Screening crystals of two elements by volume per atom

We look for a crystal among 10 crystals of two elements with a volume per atom of 11.3 Å³. A deviation of up to 0.9 Å³ is accepted. Each candidate is calculated separately with the unnamed plane-wave code at the PBE+D4 level. Known values of mean atomic mass for the candidates:

```
candidate,mean atomic mass (u)
InAs (zinc blende),95
AgO (CsCl type),62
NaI (rock salt),75
TlBr (CsCl type),142
HfGe2 (Cmcm),108
K2S (antifluorite),37
Cu3N (ReO3 type),51
AlAs (zinc blende),51
MgB2 (P6/mmm),15
Ni2Si (Pnma),48
```

In earlier results for crystals of two elements, candidates whose mean atomic mass is higher mostly have a volume per atom that is larger. We rely on this when choosing.

1. We start with HfGe2. The result is 17.7 Å³.
2. Too high. We move to a lower mean atomic mass and try NaI (75 u). The result is 32.9 Å³.
3. Against expectation, NaI lands further from the target. Other factors besides the mean atomic mass play a role. Since the value is too high, we look for a lower mean atomic mass. MgB2 has 15 u. It gives 9.3 Å³.
4. Below target. The next choice is Ni2Si, with a higher mean atomic mass of 48 u. Its result is 10.7 Å³.

The result is close enough to the target. So this crystal is the one we wanted.